Target: a minimum direct gap of 2.52 eV for Hf2GeSnO8 (Cmm2), within 0.01 eV. Variable: pressure. Method: PBE in Quantum ESPRESSO 7.5. Runs can be made only at 0, 2, 4, 6 and 8 GPa. Settings in between cannot be run.

Start at 8 GPa. Result: 2.64 eV. The first run used a setting at one end of the range. Its result was too high. Only settings on one side remain. The next run uses 6 GPa and gives 2.56 eV. Go further in the same direction. At 4 GPa, the result is 2.49 eV. Neighbouring settings 4 GPa and 6 GPa bracket the target 2.52 eV. Both results miss the tolerance. So no available setting works. The nearest result belongs to 4 GPa: 2.49 eV. Interpolating linearly gives about 4.9 GPa.

For reference, all runs are shown below in order of execution.

| pressure (GPa) | minimum direct gap (eV) |
|---|---|
| 8 | 2.64 |
| 6 | 2.56 |
| 4 | 2.49 |